**A chosen density sought among crystals that contain nickel**

Target: a density of 10.311 g/cm³ within 0.200 g/cm³, among 11 crystals that contain nickel. Each candidate is calculated in turn with PBEsol in VASP. Each candidate with its mean atomic mass, known beforehand:

```
candidate    structure  mean atomic mass (u)
Ni2PdPt3Si3       Amm2                  99.3
NbNiSi2           Pmm2                  51.9
NiPt2Re         P4/mmm                 158.8
Co3NiRu3           R3m                  77.0
HfAlNi2        Heusler                  80.7
InNi           WC type                  86.8
NiPdSi        P6_3/mmc                  64.4
In3Ni6CuAu2       Pmm2                  96.2
Ni3Sn2Bi2         C2/m                 118.8
Co7NiSi8            R3                  43.5
CoNiRu2Si4        Cmmm                  54.0
```

Previous results for crystals that contain nickel mostly pair a higher mean atomic mass with a higher density, and candidates are chosen accordingly.

For Ni2PdPt3Si3, the first candidate, density is 12.333 g/cm³. The result is too high, which points to a lower mean atomic mass. The next candidate is therefore HfAlNi2, with a mean atomic mass of 80.7 u, and it gives 9.851 g/cm³. Linear estimate for mean atomic mass: about 84.1 u. Next InNi, the nearest remaining at 86.8 u: 9.117 g/cm³. Contrary to the rule of thumb, InNi moved the result away from the target. Something besides mean atomic mass matters here. The search goes on. Since the target is undershot, the next candidate is In3Ni6CuAu2, whose mean atomic mass is higher at 96.2 u, and it returns 10.197 g/cm³. Done after four runs: In3Ni6CuAu2 reaches 10.197 g/cm³.